## Finding the pressure that gives ZrWMo2N4 (P2/m) a target mean nearest-neighbour distance

The aim is to find the pressure at which ZrWMo2N4 (P2/m) has a mean nearest-neighbour distance of 2.177 Å, to within 0.001 Å. Calculations use r2SCAN in VASP. The choice of setting is limited to 0, 1.5, 3 and 4.5 GPa.

The first run, at 0 GPa, gives 2.183 Å. So far the value is too high. We know that pressure usually brings the atoms closer together. The search therefore moves to 3 GPa and obtains 2.177 Å. This value is within the tolerance of the target. The search took two runs in total.